Here's the question. At what strain along [100] under uniaxial stress does the volume per atom of TiTaCo6 (P4/mmm) reach 11.108 Å³, within 0.006 Å³? We answer it with LDA calculations in GPAW. We can't pick any setting we like. We can run at 0, +1.2, +2.4 and +3.6 %, and only there.

First run: 0 %. Result: 10.982 Å³. The last value was too low. We know stretching a crystal usually gives it more volume. That tells us the side to search. +2.4 % is next, and it gives 11.064 Å³. The straight line through the last two results reaches the target near +3.7 %. So next is +3.6 %, the closest we have. That gives 11.110 Å³. That is inside the tolerance. We end the search after three runs.

Let's put all the runs in one table, first to last.

```
strain (%)  volume per atom (Å³)
0                         10.982
2.4                       11.064
3.6                       11.110
```